Which of 14 crystals of space group Pm that contain sulfur has a density of 7.103 g/cm³, within 0.100 g/cm³? We calculate the density with PET-OMAD-S in UPET 0.3.1, one candidate at a time. The table below gives the mean atomic mass of all candidates. These values are known beforehand.

```
candidate      mean atomic mass (u)
RbAuH2S2                         58
Zn8TeSe3S4                       63
Zn2Hg4Te3S3                     118
Zn3HgTeSe2S                      89
Lu2CuAgS4                        81
Mg6Te3Se2S                       60
Zn4Cd4TeSe3S4                    75
Co2Sb2SO                         68
Sn2Pb2TeSeS2                    115
Cd4TeSeS2                        90
Cd4Te2SeS                       102
TaVS5                            56
Cd4Te3S                         108
Sn6Te2Se3S                      103
```

Earlier results for crystals of space group Pm that contain sulfur give a useful rule. A higher mean atomic mass mostly comes with a higher density. So the mean atomic mass guides the choice.

1. We start with RbAuH2S2. The result is 4.572 g/cm³.
2. This is too low. So the next crystal should have a higher mean atomic mass. We take Cd4Te3S, with mean atomic mass 108 u. It gives 5.671 g/cm³.
3. Too low. We move to a higher mean atomic mass and pick Zn2Hg4Te3S3, whose mean atomic mass is 118 u. This gives 7.146 g/cm³.

So this is the crystal we were looking for.